Which of 8 crystals of the CsCl type that contain thallium has a lattice parameter a of 3.614 Å, within 0.010 Å? To answer this, the lattice parameter a was calculated one candidate at a time using PET-OMAD-S in UPET.

For each candidate, the mean atomic mass is already known, as shown in the table below.

| candidate | mean atomic mass (u) |
|---|---|
| TlBi | 206.7 |
| SrTl | 146.0 |
| MgTl | 114.3 |
| LiTl | 105.7 |
| TlHg | 202.5 |
| LaTl | 171.6 |
| CaTl | 122.2 |
| YTl | 146.6 |

Earlier results for crystals of the CsCl type that contain thallium show that those with a higher mean atomic mass mostly also have a larger lattice parameter a, and this trend was used to guide the choice of candidates. I started with LaTl, and its lattice parameter a comes out as 3.906 Å. As this is too high, a crystal with a lower mean atomic mass was needed, so MgTl (mean atomic mass of 114.3 u) came next and gave 3.610 Å. That is within the tolerance, which identifies this crystal as the one being searched for.